Which of 9 films with (11-20) faces has an ionisation energy of 5.097 eV, within 0.070 eV? The ionisation energy is calculated with r2SCAN+SOC in the unnamed code, one candidate at a time. All crystal structures had been relaxed with r2SCAN before these calculations. Known values of the band gap, from earlier calculations, for each candidate:

```
candidate,crystal structure,film,band gap (eV)
Sr2Au2AsP(11-20),P-6m2,11.0 Å,0.19
SrCuAs(11-20),P6_3/mmc,6.3 Å,0.45
CuGeAsSe(11-20),R3m,7.9 Å,0.37
InP(11-20),wurtzite,10.4 Å,1.65
HgGeS(11-20),P3m1,7.1 Å,1.26
CuSiAsS(11-20),R3m,3.8 Å,1.45
BaHfAs2(11-20),R-3m,4.0 Å,1.31
Ge3Sn(11-20),P3m1,"8.3 Å, H-capped",1.33
InCdSbS(11-20),R3m,11.0 Å,1.12
```

The choice is guided by earlier results for films with (11-20) faces: where the band gap is larger, the ionisation energy is mostly higher too.

A first calculation, for HgGeS(11-20), returns 5.519 eV. Since the result exceeds the target, InCdSbS(11-20) follows, with a smaller band gap of 1.12 eV, and yields 5.078 eV. The search ends here, after two runs: this crystal meets the target, 5.097 eV.